Target shortest interatomic distance of Li2Se (antifluorite) and the corresponding shear strain ε_xy

For Li2Se (antifluorite), the shear strain ε_xy that brings the shortest interatomic distance to 2.554 Å within 0.001 Å was sought through calculations with PBEsol in the unnamed plane-wave code. Calculations can be performed only at the following settings: 0, +0.29, +0.57, +0.86, +1.14, +1.43, +1.71 and +2 %.

A first run was made at 0 % and gave 2.574 Å. With the first run placed at the end of the range and its value found to be too high, the settings on one side were excluded. The calculation at +0.29 % followed and gave 2.571 Å. By a linear estimate, the target is reached at about +1.93 %. The run at the nearest setting, +2 %, yielded 2.550 Å. According to a straight line through the two latest results, the target lies at about +1.67 %. At +1.71 %, the nearest possible setting, 2.554 Å was obtained. The value agrees with the target of 2.554 Å within the tolerance, and the search was therefore stopped after four runs.